## Finding the biaxial strain in the (0001) plane that gives SrMgSe2 (R-3m) its target volume per atom

At which biaxial strain in the (0001) plane does the volume per atom of SrMgSe2 (R-3m) hit 25.094 Å³, within 0.040 Å³? We find out by running PET-MAD-S 1.6 calculations in UPET 0.3.1. The choice is restricted to the settings we can actually run, which are -2.25, -1.5, -0.75 and 0 %.

The first run, at 0 %, gives 25.324 Å³. So far the result is too high. We know that stretching a crystal usually gives it more volume, so that points to −0.75 % as the next setting. It gives 25.075 Å³. That result is within the tolerance, which wraps up the search after two runs. Exactly 25.094 Å³ would fall at about −0.693 %, going by interpolation between the runs.